### Search for the shear strain between [1-100] and [11-20] that gives Sc2SnPbO6 (R3) a target mean nearest-neighbour distance

Target: a mean nearest-neighbour distance of 2.094 Å for Sc2SnPbO6 (R3), within 0.001 Å, reached by adjusting the shear strain between [1-100] and [11-20]. Each run is a PBEsol calculation in VASP. Only the settings 0, +2.25, +4.5 and +6.75 % can be used for runs.

A first run at 0 % gives 2.098 Å. An extreme setting was used first and produced a result above the target. Only one side of the range is left to search. +2.25 % gave 2.094 Å. This result lies within the tolerance, so no further runs are needed. Total: two runs.